This entry records a search for the biaxial strain in the (001) plane at which WMo3Si8 (C2/m) attains a strain normal to the plane of 1.69 % to within 0.20 %, using SevenNet-l3i5 in SevenNet. For this question the available runs cover -1.6, -0.8, +0.8 and +1.6 % only.

The opening run is made at +1.6 % and comes out at -1.67 %. The value so far is too low, and since a crystal that is stretched in a plane usually gets thinner across it, the next setting to try is +0.8 %, which gives -0.84 %.

A linear estimate from the last two results puts the target near -1.64 %, so the next run is at -1.6 %, the closest setting available, and gives 1.68 %. This meets the target of 1.69 % within the tolerance, and the search is complete.